Target: a band gap of 3.301 eV for Si2GeN4 (Cc), within 0.004 eV, set by strain along [001] under uniaxial stress. Runs use PBEsol in Quantum ESPRESSO 7.5. Settings other than -3, -2, -1 and 0 % are not available.

The first run, at 0 %, gives 3.389 eV.
With the first run at an extreme setting giving too high a value, the search can continue on one side only. It continues with -2 %, which gives 3.353 eV.
Moving further in the same direction, a run at -3 % gives 3.299 eV.
This meets the target within the tolerance, and no further runs are needed.